A basal-plane phonon-limited electron mobility at 300 K of 294 cm²/(V s), within 30 cm²/(V s), is sought among 11 crystals that contain cadmium. For this purpose, the candidates are calculated individually with Quantum ESPRESSO 7.5 at the PBEsol level. For the mobility, the bands were fitted to HSE06 in VASP, and the electron–phonon couplings come from a GGA in Quantum ESPRESSO. The effective electron mass of each candidate, known from earlier calculations, is listed in the following table.

```json
[
  {"candidate": "CdTe", "structure": "wurtzite", "electron mass (mₑ)": 0.057},
  {"candidate": "ZnCdSe2", "structure": "P-4m2", "electron mass (mₑ)": 0.068},
  {"candidate": "CdZnS2", "structure": "P-4m2", "electron mass (mₑ)": 0.140},
  {"candidate": "Cd2TeS", "structure": "P-4m2", "electron mass (mₑ)": 0.059},
  {"candidate": "MgCdS2", "structure": "P3m1", "electron mass (mₑ)": 0.189},
  {"candidate": "CdGeN2", "structure": "R-3m", "electron mass (mₑ)": 0.113},
  {"candidate": "CdZnS2", "structure": "P3m1", "electron mass (mₑ)": 0.142},
  {"candidate": "BeCdSeS", "structure": "R3m", "electron mass (mₑ)": 0.178},
  {"candidate": "MgCdSeS", "structure": "R3m", "electron mass (mₑ)": 0.155},
  {"candidate": "CdSe", "structure": "wurtzite", "electron mass (mₑ)": 0.051},
  {"candidate": "CdZnS2", "structure": "R3m", "electron mass (mₑ)": 0.138}
]
```

For crystals that contain cadmium, a larger effective electron mass has been found in earlier results to go mostly with a lower basal-plane phonon-limited electron mobility at 300 K, and the selection was guided accordingly.

Starting with BeCdSeS, a value of 351 cm²/(V s) is obtained. With the result above the target, MgCdS2 is selected next for its larger effective electron mass of 0.189 mₑ. This yields 266 cm²/(V s). This is within the tolerance of the target, 294 cm²/(V s), and this crystal is therefore identified as the one sought. The search ended after two runs.